**Target band gap of Ga2O3 (C2/m): search over the share of Ga replaced by Al**

This search seeks the share of Ga replaced by Al for which the band gap of Ga2O3 (C2/m) equals 4.412 eV within 0.100 eV. All runs are LAK calculations in VASP. Before these calculations, the structures were relaxed with PBEsol. Only the settings 0, 25, 50, 75 and 100 % are available for calculation.

Starting at 0 %, the result is 3.255 eV.

At the starting setting, which lies at one end of the range, the value came out too low. All remaining candidates lie on one side of this setting. Of these, 25 % was run next. Its result is 3.688 eV.

A straight line through the last two runs reaches the target at about 67 %. The nearest available setting is 75 %, which gives 4.994 eV.

From a straight line through the last two results, the target lies at about 53 %. The next run is at 50 % and gives 4.457 eV.

The target is met within the tolerance. The search ends with this run.

Every run described above appears in the table below, listed in the order it was made.

| share replaced (%) | band gap (eV) |
|---|---|
| 0 | 3.255 |
| 25 | 3.688 |
| 75 | 4.994 |
| 50 | 4.457 |